BaTiO3 (P4mm), volume per atom. Want 12.327 Å³, within 0.030 Å³. Will scan pressure. PBEsol calculations in Quantum ESPRESSO. The available settings are 0, 2, 4 and 8 GPa. Nothing in between can be run.

First calculation at 2 GPa gives 12.492 Å³. The result is too high. From physics, pressure lowers the volume per atom. So the search goes to 8 GPa. It gives 12.049 Å³. By a straight line through the last two points, the target lies at about 4.2 GPa. The run at 4 GPa, the closest setting available, gives 12.329 Å³. Close enough to 12.327 Å³. Search done after three runs.